Searching crystals that contain phosphorus for a given density

Problem: find a crystal among 17 crystals that contain phosphorus with a density of 3.4 g/cm³, within 0.2 g/cm³. Method: calculate the density with PBEsol in Quantum ESPRESSO, candidate by candidate.

Each candidate's mean atomic mass is already available, as the table shows.

| candidate | structure | mean atomic mass (u) |
|---|---|---|
| In2PN | R-3m | 69 |
| Al2Ga2P3N | R3m | 38 |
| NbP | NiAs type | 62 |
| GaP | rock salt | 50 |
| AlGaSbP | P222_1 | 62 |
| Ga2In2As3P | Pm | 78 |
| Sc4AsP3 | Pm-3m | 43 |
| La4MgP4O | P-43m | 72 |
| LaP | rock salt | 85 |
| Li2Mg2PN | R3m | 18 |
| Mn3Ni2AgP3 | Amm2 | 54 |
| AlGa2In2P5 | Imm2 | 55 |
| AlP | WC type | 29 |
| In3As2P | P6_3mc | 88 |
| NbGaP | P-62m | 65 |
| Ga2CuPS2 | I-4m2 | 50 |
| GaInP2 | Cm | 62 |

For crystals that contain phosphorus, earlier results show that mean atomic mass and density mostly rise together: a higher mean atomic mass usually means a higher density. The choice follows from this. We begin with Ga2In2As3P. Its density comes out as 5.3 g/cm³. Too high. A lower mean atomic mass should help, so the next candidate is Mn3Ni2AgP3, with a mean atomic mass of 54 u. It gives 7.4 g/cm³. The rule of thumb fails for Mn3Ni2AgP3, whose result moved away from the target. So the mean atomic mass is not the whole story. We continue the search. Since the value is too high, we choose Li2Mg2PN, whose mean atomic mass is lower, at 18 u. Its result is 2.1 g/cm³. A straight line through the last two results puts the target at a mean atomic mass of about 27 u. Among the remaining candidates, AlP comes nearest, with 29 u, and gives 2.9 g/cm³. The linear estimate from the last two results is a mean atomic mass of about 36 u. Of the crystals left, Al2Ga2P3N, at 38 u, is nearest, and it gives 3.5 g/cm³. This crystal meets the target of 3.4 g/cm³ within the tolerance, so it is the one we wanted.